For YVO4 (I4_1/amd), we search for the biaxial strain in the (100) plane that yields a mean nearest-neighbour distance of 1.8080 Å within 0.0007 Å, running PBEsol calculations in GPAW 26.7.0. Only the settings -2, -1, 0, +1 and +2 % enter the calculations, so the answer must come from among them.

A first run at -1 % returns 1.7951 Å. The current result is too low, and stretching a crystal usually moves its atoms apart. The next run therefore uses 0 % and yields 1.8037 Å. We continue in the same direction to +2 %, since the last step did not go far enough. It gives 1.8076 Å. With this result inside the tolerance, the search concludes.